# Searching crystals of space group I-4m2 for a chosen effective electron mass

Among 11 crystals of space group I-4m2, we look for an effective electron mass of 0.64 mₑ, within 0.02 mₑ. Calculations with PBE in CP2K handle one candidate at a time. Before these calculations, the structures had already been relaxed with PBEsol.

Earlier calculations already give the band gap of each candidate. The table below lists them.

| candidate | band gap (eV) |
|---|---|
| Ga2InAs2P | 0.40 |
| Y2GeS4 | 1.03 |
| Sc2GeS4 | 0.31 |
| HfTiSi2O8 | 2.58 |
| Al6GaSb7 | 0.99 |
| BaSrAg4O4 | 1.65 |
| Al2InB5N8 | 3.13 |
| Cd5TeSe4 | 0.47 |
| Lu2AsPO8 | 4.24 |
| Hf2SiGeO8 | 4.86 |
| La3Ti2N3O4 | 0.98 |

Among crystals of space group I-4m2, a larger band gap usually goes with a larger effective electron mass. The search uses this as a guide.

Starting with Sc2GeS4, we get 0.43 mₑ. The result falls short. We turn to a crystal with a larger band gap: Cd5TeSe4, at 0.47 eV. Its result is 0.05 mₑ. The result for Cd5TeSe4 moved away from the target, against the rule of thumb. So the band gap is not all that counts. The search goes on. To raise the result, a candidate with a larger band gap was selected: BaSrAg4O4, with 1.65 eV. It gives 0.65 mₑ. That result is close enough to the target of 0.64 mₑ. The search ends with this crystal.